The aim is to identify, among 11 films with (110) faces, a crystal whose electron affinity is 1.02 eV to within 0.10 eV. Candidates are calculated one after another with PBE0@PBE using GPAW. Structural relaxation was carried out separately, with PBEsol, before the properties were computed. For reference, the band gaps of the candidates, taken from earlier calculations, are as follows.

| candidate | crystal structure | film | band gap (eV) |
|---|---|---|---|
| MgWO4(110) | I4_1/amd | 7.1 Å | 6.3 |
| BaTe(110) | – | 10 Å, Ba at the surface | 3.0 |
| BAs(110) | zinc blende | 13.5 Å | 1.7 |
| In2TeS(110) | Pmn2_1 | 7.8 Å | 1.9 |
| ZnGeP2(110) | I-42d | 7.7 Å | 2.0 |
| Na2BrCl(110) | P4/mmm | 11.5 Å | 6.6 |
| SiGeO4(110) | C222_1 | 5.0 Å | 7.0 |
| AlN(110) | rock salt | 5.7 Å | 2.8 |
| RbBr(110) | CsCl type | 8.6 Å | 5.5 |
| ZnSe2(110) | Pa-3 | 4.4 Å | 2.7 |
| In2Se3(110) | Imm2 | 3.9 Å | 3.3 |

The search draws on a tendency seen in earlier results for films with (110) faces, where those with a larger band gap mostly have a smaller electron affinity.

The first calculation, for BaTe(110), yields 1.92 eV. The value is above the target. Next comes a crystal with a larger band gap: RbBr(110), at 5.5 eV. Its result is 0.96 eV. RbBr(110) gives 0.96 eV, which meets the target of 1.02 eV, after two runs.